**Finding the strain along [0001] under uniaxial stress that gives Ga3InO6 (R3) the wanted band gap**

Using PBEsol in Quantum ESPRESSO, we look for the strain along [0001] under uniaxial stress at which Ga3InO6 (R3) reaches a band gap of 2.096 eV, allowing 0.005 eV either way. The available settings are -1.5, -0.75, 0, +0.75 and +1.5 %, and no others can be run.

At -1.5 %, the first calculation gives 2.188 eV.
The first run already used the setting at one end of the range, and the result came out too high. That leaves only the settings on one side, so the next run uses 0 %, which gives 2.154 eV.
The step helped but did not get us there, so we push on to +0.75 %, which gives 2.128 eV.
A linear estimate based on the last two runs lands at about +1.67 %. The run at the nearest setting, +1.5 %, gives 2.095 eV.
This is close enough to the target of 2.096 eV, which ends the search after four runs.